Using VASP 6.6.1 with r2SCAN, runs at several settings were made to find the biaxial strain in the (0001) plane at which the minimum direct gap of ScGaInN3 (P3m1) is 2.32 eV, within 0.01 eV. For the structures, I used geometries that had been relaxed earlier with PBEsol. Only the settings 0, +0.75, +1.5 and +2.25 % were available for the runs.

Starting at +2.25 %, the calculation returns 2.09 eV. A value below the target was obtained in the first run, which used a setting at one end of the range. The search is therefore continued on the one remaining side, with +0.75 %. The result is 2.27 eV.

A linear estimate from the last two runs puts the target near +0.33 %, so I chose the nearest available setting, 0 %, where the result is 2.32 eV. This value is sufficiently close to the target, and so no further runs were needed.